The search covers 12 crystals that contain tellurium, with a target degree of spin polarisation near the Fermi level of 93 % and a tolerance of 3 %. The degree of spin polarisation near the Fermi level of one candidate at a time is calculated with PBE in CP2K. The geometries used here had been relaxed with rev-vdW-DF2. Each candidate is listed below with its mean atomic mass, which is already known.

| candidate | mean atomic mass (u) |
|---|---|
| VTe2 (P6_3/mmc) | 102.0 |
| CrWTe4 (P-6m2) | 124.4 |
| VWTe2Se2 (P3m1) | 108.0 |
| FeTe2 (CdI2 type) | 103.7 |
| TiReTe4 (P-6m2) | 124.1 |
| Cr2TeBr2O (Pmm2) | 67.9 |
| VWTe2S2 (P-6m2) | 92.4 |
| Cr2TeCl2O (Pmm2) | 53.1 |
| TaCrTe4 (P-6m2) | 123.9 |
| Mn2P2Te3S3 (Cm) | 65.1 |
| VWTe3Se (P3m1) | 116.1 |
| Cr2TeI2O (Pmm2) | 83.6 |

Earlier results for crystals that contain tellurium show that a higher mean atomic mass mostly comes with a lower degree of spin polarisation near the Fermi level. This trend guides the choice of candidates. First, Cr2TeI2O is calculated. Its degree of spin polarisation near the Fermi level is 88 %. With the result too low, the search turns to a lower mean atomic mass. Cr2TeBr2O, with 67.9 u, gives 90 %. This crystal therefore meets the criterion, and the search stops after two runs.